Which of 15 crystals of space group C2/m that contain nitrogen has an effective hole mass of 1.089 mₑ, within 0.030 mₑ? To answer this, the effective hole mass of one candidate after another is calculated with PBEsol in VASP. The table below gives the band gap of each candidate, taken from earlier calculations.

<table>
<tr><th>candidate</th><th>band gap (eV)</th></tr>
<tr><td>Sc5B2N7</td><td>0.608</td></tr>
<tr><td>ScAl5N6</td><td>2.513</td></tr>
<tr><td>Sc4GaInN6</td><td>0.952</td></tr>
<tr><td>Ca2CdC3N6</td><td>2.931</td></tr>
<tr><td>TaNO</td><td>2.189</td></tr>
<tr><td>MgZn3W4N8</td><td>0.346</td></tr>
<tr><td>Sc4GaN5</td><td>0.319</td></tr>
<tr><td>Hf2N2O</td><td>1.921</td></tr>
<tr><td>Ca3Zr2HfN6</td><td>0.371</td></tr>
<tr><td>HgSn2C3N6</td><td>1.200</td></tr>
<tr><td>Bi4BrNO4</td><td>0.489</td></tr>
<tr><td>Mg2CdC3N6</td><td>2.847</td></tr>
<tr><td>Sc2AlIn2N5</td><td>1.496</td></tr>
<tr><td>Y2Al3InN6</td><td>1.394</td></tr>
<tr><td>La2Sc8AlInN12</td><td>0.542</td></tr>
</table>

Earlier results for crystals of space group C2/m that contain nitrogen show that those with a larger band gap mostly have a larger effective hole mass. This trend guides the choice of the next candidate.

We begin with Bi4BrNO4, for which the calculation gives 0.980 mₑ. Since the last result is too low, Sc4GaInN6 is chosen next for its larger band gap of 0.952 eV. The calculation gives 0.537 mₑ. The calculation for Sc4GaInN6 did not follow the rule of thumb, as its result lies further from the target. The band gap is thus only a rough guide, and the search proceeds. To raise the value toward the target, we move to a larger band gap with Mg2CdC3N6, whose band gap is 2.847 eV. Its result is 1.022 mₑ. As the result falls short of the target, we turn to a crystal with a larger band gap, namely Ca2CdC3N6 (2.931 eV), which yields 1.084 mₑ. The result falls within the tolerance, so this crystal is the one sought, found after four runs.